At which pressure does the change in volume per atom of Si2GeSnO8 (Immm) reach -1.99 %, within 0.10 %? To answer this, calculations with rigid-ion Morse in LAMMPS are run at several settings. The settings available for the runs are limited to 3, 6, 9 and 12 GPa.

We begin at 12 GPa, where the calculation yields -3.89 %. With the first setting at the end of the range giving a value that is too low, there is only one direction left in which to look. The search therefore continues with 6 GPa, which yields -2.05 %. With this result inside the tolerance, the search stops, having taken two runs in total.